Which of the 14 crystals that contain chlorine has a bulk modulus of 16.6 GPa, to within 1.0 GPa? Calculations with PBE+D3(BJ) in VASP answer this, taking one candidate at a time. Known volume per atom of the candidates (earlier calculations):

```
candidate	structure	volume per atom (Å³)
YTeCl	P6_3mc	30.273
Zn2PCl	P3m1	22.145
WMoP2Cl2	P-6m2	17.022
Zr2BrN2Cl	Pmm2	20.477
Zn2NCl	R3m	16.592
CdHgCl4	C2/m	25.534
In2BrClO2	Pmm2	20.787
BeCl2	Ibam	22.099
CaMgCl4	P2/m	24.766
ZrHfP2Cl2	Pm	22.770
Cd2I3Cl	R-3m	33.542
Cd2BrCl3	P3m1	25.893
MgCdCl4	P2/m	23.638
CdCl2	R-3m	25.012
```

For crystals that contain chlorine, earlier results indicate that the bulk modulus is mostly lower where the volume per atom is larger. The search uses this as a guide. Zn2NCl is calculated first. Its bulk modulus is 48.8 GPa. Too high. Next: CdHgCl4, with a larger volume per atom (25.534 Å³). Result: 21.0 GPa. A linear estimate gives about 26.949 Å³ for the volume per atom required. Among the candidates not yet calculated, Cd2BrCl3 is closest at 25.893 Å³. Its result is 21.1 GPa. Contrary to the guide, Cd2BrCl3 moves the result away from the target. The volume per atom is therefore not the only factor, and the search goes on. Since the value lies above the target, YTeCl is chosen for its larger volume per atom of 30.273 Å³. It yields 21.5 GPa. The result for YTeCl moved away from the target, contrary to the rule of thumb, so the volume per atom does not determine the outcome alone. The search continues. Since the value lies above the target, Cd2I3Cl is chosen for its larger volume per atom of 33.542 Å³. It yields 17.2 GPa. The tolerance is met, and this crystal is the one looked for. The search took five runs.